For CsPbI3 (Pnma), the aim is a lattice parameter b of 4.889 Å, within 0.003 Å, and the share of Pb replaced by Sn needed for it is sought through calculations with PET-OMat-S in UPET 0.3.1. Runs could be performed at 0, 25, 50, 75 and 100 % and at no other settings.

The search begins at 75 %, which gives 4.840 Å. Too low as it stands, the result leaves the direction open, so the next run is placed at 50 %. It gives 4.856 Å. Although the last step moved in the right direction, it fell short, and a run further on at 25 % gives 4.871 Å. Going further in the same direction, a run at 0 % gives 4.889 Å. Since this is within the tolerance of the target value, the search was complete after four runs.